At what biaxial strain in the (010) plane does MgZnO2 (Pm) reach a minimum direct gap of 1.596 eV, within 0.007 eV? Calculations with PBEsol in VASP can answer that, as follows. The set of settings is fixed at -1, 0, +1 and +2 %, and runs outside that set are not possible.

I started at 0 %, which gives 1.664 eV. This is too high. One run does not show which direction to move in, so the second run is at +1 %, giving 1.594 eV.

That is within tolerance of the target, so the search stops here. Interpolated between the calculated points, the setting for exactly 1.596 eV is roughly +0.97 %.